PET-OMat-S calculations in UPET 0.3.1 are used to find the biaxial strain in the (001) plane at which SiGe (Pmma) has a mean nearest-neighbour distance of 2.410 Å, to within 0.001 Å. Only the settings -1, -0.5, 0, +0.5 and +1 % are open for runs.

Starting at -0.5 %, the result is 2.401 Å. The last result is too low, and stretching a crystal usually moves its atoms apart. The next run therefore uses 0 % and gives 2.406 Å. A straight line through the last two runs reaches the target at about +0.40 %. Nearest available setting: +0.5 %, giving 2.411 Å. That is near enough to 2.410 Å, so the search ends after three runs.